To find which of 11 films with (10-11) faces has a work function of 4.1 eV within 0.1 eV, calculations with r2SCAN in VASP 6.6.1 were carried out candidate by candidate. For each candidate, the mean nearest-neighbour distance is known from previous calculations and is shown in the table below.

```
candidate,crystal structure,film,mean nearest-neighbour distance (Å)
MoB2(10-11),P6/mmm,10.2 Å,1.9005
VB2(10-11),–,"8 Å, V at the surface",1.8714
RhPb(10-11),P6/mmm,12.1 Å,2.6654
AlAg4(10-11),R-3m,10.0 Å,2.7514
LaAu2(10-11),P6/mmm,5.4 Å,2.8456
GeSb2Te2Se2(10-11),R-3m,7.1 Å,2.6315
CdIr4(10-11),R-3m,4.7 Å,2.5772
Al(10-11),R-3m,5.8 Å,2.5756
Hf2SeN2(10-11),P-3m1,5.6 Å,2.1500
B6P(10-11),R-3m,9.5 Å,1.7527
Ba2N(10-11),R-3m,10.1 Å,2.6467
```

In the search, use was made of the tendency, seen in earlier results for films with (10-11) faces, of a larger mean nearest-neighbour distance to go mostly with a smaller work function.

The search was begun with B6P(10-11), for which 5.9 eV was obtained.

This result is too high, so a candidate with a larger mean nearest-neighbour distance was taken next: Al(10-11), with a mean nearest-neighbour distance of 2.5756 Å. It gave 4.3 eV.

Drawing a straight line through the last two results gives a mean nearest-neighbour distance of about 2.6785 Å. Calculation of RhPb(10-11), the nearest remaining candidate at 2.6654 Å, yielded 4.2 eV.

With this, the sought crystal was found after three runs in total.